**Screening crystals of space group C222_1 for a given band gap**

Among 12 crystals of space group C222_1, one with a band gap of 3.30 eV, within 0.10 eV, is sought. Calculations use PBEsol in SIESTA, for one candidate at a time. The table below gives the formation energy of every candidate. These values come from earlier calculations.

```
candidate  formation energy (eV/atom)
Lu3TaO7                       -3.5335
Si2Ge3Sn                       0.0456
LaGaSb2                       -0.7051
Sc3TaO7                       -3.4766
Ga2InSb3                      -0.1002
Y3TaO7                        -3.6147
Ga2InN3                       -0.5210
GePb3C2                        1.2021
La3TaO7                       -3.5239
LaSb3O9                       -1.3529
Ba2Si3Ge                      -0.5149
AlGaInAs3                     -0.3141
```

In earlier results for crystals of space group C222_1, the formation energy and the band gap mostly move in opposite directions. A higher formation energy thus points to a smaller band gap. This guides the choice.

The first candidate is GePb3C2. Its band gap comes out at 0.00 eV. Too low. The next candidate should have a lower formation energy. Sc3TaO7, at -3.4766 eV/atom, gives 3.35 eV. This meets the target of 3.30 eV, so the search ends here.